We look for the biaxial strain in the (001) plane that gives MgS (rock salt) an in-plane stress of -2.253 GPa, within 0.300 GPa. Each run is a PBEsol calculation in CP2K. Only the settings -1.5, -0.75, +0.75 and +1.5 % can be used for the runs.

First we calculate at -0.75 %. This gives -1.373 GPa.

So far the result is too high. We use a known fact here: more stretching needs more tensile stress. This points to -1.5 %, which gives -2.882 GPa. No setting meets the tolerance. The neighbouring settings -1.5 % and -0.75 % give results on either side of -2.253 GPa. The better of the two is -1.5 %, at -2.882 GPa. Linear interpolation puts the target near -1.19 %.